The aim was to find, among 9 crystals of two elements, a crystal whose density is 10.281 g/cm³ to within 0.300 g/cm³. Each candidate was calculated separately using r2SCAN in VASP 6.6.1. For guidance, the table gives the known mean atomic mass of every candidate.

<table>
<tr><th>candidate</th><th>structure</th><th>mean atomic mass (u)</th></tr>
<tr><td>NbS</td><td>rock salt</td><td>62.5</td></tr>
<tr><td>LaPd3</td><td>Cu3Au type</td><td>114.5</td></tr>
<tr><td>Pd2As</td><td>Cmc2_1</td><td>95.9</td></tr>
<tr><td>Ta5W3</td><td>Cmm2</td><td>182.0</td></tr>
<tr><td>ScP</td><td>rock salt</td><td>38.0</td></tr>
<tr><td>AuSi4</td><td>Ccce</td><td>61.9</td></tr>
<tr><td>NbC2</td><td>P6/mmm</td><td>39.0</td></tr>
<tr><td>TaRu2</td><td>P6_422</td><td>127.7</td></tr>
<tr><td>Ag2I3</td><td>R-3c</td><td>119.3</td></tr>
</table>

Earlier results for crystals of two elements show that those with a higher mean atomic mass mostly also have a higher density, and this is used to guide the choice of candidates.

1. For the first candidate, NbS, the density comes out as 6.478 g/cm³.
2. Since the result is below the target, I chose a crystal with a higher mean atomic mass, namely Pd2As (95.9 u), which gave 10.129 g/cm³.

The result agrees with 10.281 g/cm³, which identifies this crystal as the one sought.